The target is a mean nearest-neighbour distance of 2.6366 Å for GaIn4Sb3As2 (Cm), with a tolerance of 0.0010 Å. Runs with PET-OMAD-S in UPET are made at different values of the biaxial strain in the (100) plane until it is met. The accessible settings are limited to -0.75, 0, +0.75 and +1.5 %.

The initial run is made at +0.75 % and gives 2.6340 Å. So far the value is too low. The relevant fact is that stretching a crystal usually moves its atoms apart. Accordingly, +1.5 % is tried next. Its result is 2.6410 Å. The settings +0.75 % and +1.5 % are neighbours, and their results enclose the target of 2.6366 Å. Both fall outside the tolerance. Of the two, +0.75 % is closer, with 2.6340 Å. The target would be reached at about +1.03 % on a straight line between them.